Question for this entry: at which share of P replaced by As does the transverse speed of sound of Cd2SiGeP4 (I-4) come to 2.793 km/s (within 0.030 km/s)? I answer it with PBEsol runs in the unnamed plane-wave code. My runs have to be done at one of 0, 25, 50, 75 and 100 %.

I started at 50 % and got 2.646 km/s. That is too low, and one run does not tell me which way to go, so I made a second run at 100 %. It gives 2.392 km/s. Drawing a straight line through the last two points puts the target near 21 %. At 25 %, the nearest available, the result is 2.804 km/s. Close enough to 2.793 km/s. Search done.